Among 12 crystals that contain cadmium, find one with an effective electron mass of 0.37 mₑ to within 0.01 mₑ. Each candidate needs its own SCAN calculation in VASP 6.6.1. Before these calculations, each crystal structure had been relaxed with PBE. From earlier calculations we have the minimum direct gap of all candidates. The table lists them.

```
candidate           minimum direct gap (eV)
Mg6ZnCdSe8 (C2/m)                      1.07
Cd5Pb3Te8 (Cm)                         1.34
BeCd2HgS4 (Pm)                         1.29
Zn3CdO4 (P3m1)                         0.48
Sc2CdO4 (spinel)                       3.21
ZnCdSeS (Cm)                           1.40
Zn5CdSeS5 (P3m1)                       1.65
Al2In2CdHgO8 (Pm)                      0.82
CdPbTeS (R3m)                          1.14
Li6CdO4 (P4_2/nmc)                     3.25
BeCd2HgSe4 (Pm)                        0.74
Zn2Cd3HgTe6 (P3m1)                     0.39
```

Among crystals that contain cadmium, a larger minimum direct gap mostly goes with a larger effective electron mass. We use this to choose the next candidate.

BeCd2HgSe4 comes first. Its effective electron mass is 0.09 mₑ.

That is too low. So we pick a crystal with a larger minimum direct gap: Li6CdO4, whose minimum direct gap is 3.25 eV. It gives 0.57 mₑ.

The result is above the target. We move to Zn5CdSeS5, with a smaller minimum direct gap of 1.65 eV. Its result is 0.17 mₑ.

A larger minimum direct gap should bring the value up. So we try Sc2CdO4, at 3.21 eV. The result is 0.37 mₑ.

So this crystal is the one sought. We stop here.